Which of the crystals of space group I4mm has the wanted maximum zone-centre phonon frequency without LO shift

Let us find, among 12 crystals of space group I4mm, one whose maximum zone-centre phonon frequency without LO shift is 386 cm⁻¹ within 20 cm⁻¹. We calculate the candidates one by one with PET-OMat-S in UPET.

To guide the choice, we use the mean atomic mass, which is known for all candidates:

```
candidate   mean atomic mass (u)
Ti2Nb2VN5                   40.3
TiVHg                       99.8
TaW2Si3Ge3                  94.5
GaNiSn                      82.4
GaAuSn                     128.5
NbVWSi6                     55.1
Ti2MoCN2                    38.6
Fe2Co2Au3                  117.2
AlCuPt                      95.2
AlCoRu                      62.3
Fe2Co2Ni                    57.6
WMoN2                       77.0
```

Earlier results for crystals of space group I4mm show that those with a higher mean atomic mass mostly have a lower maximum zone-centre phonon frequency without LO shift. We use this to guide the choice.

As a first try we take Ti2MoCN2. The calculated maximum zone-centre phonon frequency without LO shift is 685 cm⁻¹. That's above the target. Next is GaNiSn, whose mean atomic mass is higher at 82.4 u, and it gives 158 cm⁻¹. From the last two results, a straight line points to a mean atomic mass of about 63.5 u. Among those left, AlCoRu is closest with 62.3 u. The calculation gives 332 cm⁻¹. A linear estimate from the last two results suggests a mean atomic mass of roughly 56.1 u. We take NbVWSi6, whose mean atomic mass of 55.1 u is nearest, and get 393 cm⁻¹. That matches the target of 386 cm⁻¹, so the search ends with this crystal.